The mean nearest-neighbour distance of TaNbW2C4 (P2/m) depends on the biaxial strain in the (100) plane. The setting at which it reaches 2.1994 Å, within 0.0008 Å, is located here by calculations with PET-OMat-S in UPET. Calculations can be performed only at the following settings: -1, -0.5, 0, +0.5 and +1 %.

A first calculation at 0 % yields 2.2033 Å. The value obtained so far is too high. Since stretching a crystal usually moves its atoms apart, the next run is made at -1 %, which gives 2.1956 Å. On a linear estimate from the preceding two runs, the target should be met near -0.51 %. The next run is at -0.5 %, the nearest setting available, and gives 2.1993 Å. This result agrees with the target of 2.1994 Å within the tolerance, and the search ends after three runs.

The table below records each run in the sequence in which it was performed.

| strain (%) | mean nearest-neighbour distance (Å) |
|---|---|
| 0 | 2.2033 |
| -1 | 2.1956 |
| -0.5 | 2.1993 |